At which biaxial strain in the (0001) plane does GaGe2SbTe5 (P3m1) reach a mean nearest-neighbour distance of 2.9771 Å, within 0.0020 Å? This is determined by calculations with rVV10 in the unnamed plane-wave code. No runs are provided outside the set -1.5, -0.75, 0, +0.75 and +1.5 %.

The search starts at 0 %, which gives 2.9670 Å.
Value so far: too low. Physically, stretching a crystal usually moves its atoms apart. The search therefore moves to +0.75 %, with the result 2.9761 Å.
That lies within the tolerance, so no further runs are made.